This section finds the biaxial strain in the (001) plane at which the density of ZnCdTeSe (Pm) comes to 5.641 g/cm³, within 0.010 g/cm³, using calculations with Stillinger-Weber in LAMMPS. Calculations are available only at -2, -1, 0, +1 and +2 %.

Starting at −1 %, the result is 5.774 g/cm³.

So far the value is too high. It is known that stretching a crystal usually lowers its density, and this points to +1 % as the next setting. The calculation there gives 5.638 g/cm³.

That is close enough to the target of 5.641 g/cm³, and the search stops here.